# The share of Hf replaced by Ti at which ZrHf3S8 (P2/m) reaches a target density

The aim is to find the share of Hf replaced by Ti that brings the density of ZrHf3S8 (P2/m) to 5.30 g/cm³ within 0.10 g/cm³. We calculate this with LDA in SIESTA. We compute this quantity only at 0, 33.3, 66.7 and 100 %.

Starting at 0 %, we obtain a value of 5.92 g/cm³.

Because the first run sits at an extreme setting and its value exceeds the target, every remaining candidate lies on one side. The next run uses 66.7 % and yields 4.50 g/cm³.

From a linear estimate, the target lies at about 29 %. The nearest setting we can use is 33.3 %, and it yields 5.24 g/cm³.

This run satisfies the tolerance and completes the search.